### Finding the biaxial strain in the (10-10) plane that gives Ba2NaLiAs2 (P-62m) a target band gap

At which biaxial strain in the (10-10) plane does the band gap of Ba2NaLiAs2 (P-62m) reach 1.291 eV, within 0.009 eV? Calculations with HSE06@PBE in GPAW answer this. The structures were relaxed beforehand with PBE. The available settings are -3, -1.5, 0, +1.5 and +3 %. Runs at other settings are not possible.

At 0 %, the first calculation gives 1.403 eV. The value is too high. With only one run the direction is unknown, so the next run probes -3 % and gives 1.286 eV. The target is met at -3 %, with 1.286 eV. Interpolated setting for exactly 1.291 eV: about -2.87 %.